We want to find the biaxial strain in the (0001) plane at which Pt2SnSb2Te6 (R3m) has a mean nearest-neighbour distance of 2.933 Å, with a tolerance of 0.001 Å. To do this, we run rev-vdW-DF2 calculations in CP2K at several settings. Keep in mind that the search is limited to the settings -3, -2, -1 and 0 %, because runs can only be carried out at these.

At 0 %, the starting point, the calculation yields 2.950 Å. The result so far is too high. Since stretching a crystal usually moves its atoms apart, the next setting should lie on the side that corrects this, so we ran -1 %, which gave 2.943 Å. Assuming the result changes linearly through the last two runs, the target lies at about -2.4 %. Using the nearest possible setting, -2 %, we obtain 2.933 Å. That is close enough to the target of 2.933 Å, and no further runs were needed. In total the search took three runs.

All runs mentioned so far appear below, listed in the order they were made.

| strain (%) | mean nearest-neighbour distance (Å) |
|---|---|
| 0 | 2.950 |
| -1 | 2.943 |
| -2 | 2.933 |